The goal is a crystal with a minimum optical phonon frequency of 142 cm⁻¹, within 2 cm⁻¹, from among 9 crystals that contain osmium. Each candidate is computed separately using PET-MAD-S 1.6 in UPET.

The mean nearest-neighbour distance of each candidate is known from earlier calculations and is listed below.

```
candidate        mean nearest-neighbour distance (Å)
LuYMgOs (F-43m)                                3.026
OsSe2 (Pnnm)                                   2.463
OsAs2 (Pnnm)                                   2.459
OsPb (P2_13)                                   2.762
OsSb2 (Pnnm)                                   2.657
LuYCuOs (F-43m)                                2.926
OsP2 (Pnnm)                                    2.276
OsTeSe (Pmn2_1)                                2.557
LaYMgOs (F-43m)                                3.125
```

In earlier results for crystals that contain osmium, the mean nearest-neighbour distance and the minimum optical phonon frequency mostly move in opposite directions: a larger mean nearest-neighbour distance comes with a lower minimum optical phonon frequency. The search uses this.

Starting with OsSb2, the result is 95 cm⁻¹. To raise the value, a candidate with a smaller mean nearest-neighbour distance is taken: OsP2, at 2.276 Å. The result is 143 cm⁻¹. The calculation for OsP2 gives 143 cm⁻¹, which meets the target.